The aim is to find, among 12 crystals of space group I-42m, one with a volume per atom of 19.73 Å³ (tolerance 0.90 Å³). Candidates are calculated one by one using r2SCAN+SOC in the unnamed plane-wave code. Each candidate's mean atomic mass, known in advance, is as follows.

\begin{tabular}{lr}
\hline
candidate & mean atomic mass (u) \\
\hline
ZrHf3O8 & 62.9 \\
CdAg2GeTe4 & 113.9 \\
CaRu4Sn6 & 105.1 \\
MgCu2SiSe4 & 61.9 \\
K3VO4 & 29.0 \\
Cu2HgPbTe4 & 130.7 \\
HfZnCu2Se4 & 85.9 \\
Hf3SnO8 & 65.2 \\
CdAg2SnTe4 & 119.7 \\
Cu3SbS4 & 55.1 \\
CdAg2SiTe4 & 108.3 \\
Li2HgPbTe4 & 116.5 \\
\hline
\end{tabular}

Among crystals of space group I-42m, a higher mean atomic mass has mostly gone with a larger volume per atom in earlier results. The search used this as a guide.

1. A first calculation for Li2HgPbTe4 returns 33.70 Å³.
2. Too high. Moving to a lower mean atomic mass, the search takes MgCu2SiSe4, at 61.9 u, which returns 21.93 Å³.
3. On a linear estimate the target corresponds to a mean atomic mass of about 51.7 u. Among those left, Cu3SbS4 lies closest with 55.1 u. Its result is 19.35 Å³.

As this is close enough to the target of 19.73 Å³, no further crystals were examined.